To see where the work function of NaHg2 (P6/mmm) comes to 3.817 eV within 0.007 eV, I varied the thickness of a film with (10-10) faces and calculated each case with PBE in Quantum ESPRESSO. I can't choose the setting freely. The runs can be done at 4.5, 9, 13.5 and 17.9 Å and at no other values.

Starting at 4.5 Å, I got a value of 3.402 eV. The value from my first run was too low, and that run had used the last setting available in that direction. That left one side only, so I tried 9 Å and got 3.741 eV. The last step went the right way but not far enough, so I went on to 13.5 Å. It gave 3.800 eV. Still not far enough, so I pushed on to 17.9 Å, which gave 3.818 eV. This is close enough to 3.817 eV, and the search ended with that run.

Here is the full list of runs, in the order I ran them.

```
thickness (Å),work function (eV)
4.5,3.402
9,3.741
13.5,3.800
17.9,3.818
```